This section determines the strain along [001] under uniaxial stress for which HfSnO4 (Cmmm) attains a band gap of 2.393 eV, to within 0.010 eV, using PBEsol calculations in Elk 10.4.9. The calculations are possible at the settings -2.4, -1.2, 0, +1.2 and +2.4 % and at no others.

As a starting point, a run at +2.4 % yields 2.188 eV. With the first run at an extreme setting and its value too low, all remaining choices lay on one side. Of these, 0 % was taken next. Its result was 2.298 eV. A linear estimate from the last two points puts the target at roughly -2.1 %. The next run is therefore made at -2.4 %, the nearest available setting, and gives 2.389 eV. This is within the tolerance, and the search ends here after three runs.

All runs described in this section appear in the following table, listed in the sequence in which they were made.

| strain (%) | band gap (eV) |
|---|---|
| 2.4 | 2.188 |
| 0 | 2.298 |
| -2.4 | 2.389 |